We determine the share of Ni replaced by Pd at which the lattice parameter b of FeNiB2 (Pmn2_1) reaches 5.54 Å within 0.02 Å, using PBE calculations in VASP. We considered exclusively the values 0, 25, 75 and 100 %.

Starting from 0 %, the result is 5.20 Å. Here the first setting, taken from one end of the range, gave too low a result. Consequently, the search moves to 25 %, which gives 5.32 Å. The linear estimate from the last two runs is about 71 %. At 75 %, nearest to it, the result is 5.53 Å. With 5.53 Å at 75 %, the target of 5.54 Å is reached in three runs.

The complete sequence of calculations is summarized in the following table, in order of execution.

\begin{tabular}{lr}
\hline
share replaced (\%) & b (Å) \\
\hline
0 & 5.20 \\
25 & 5.32 \\
75 & 5.53 \\
\hline
\end{tabular}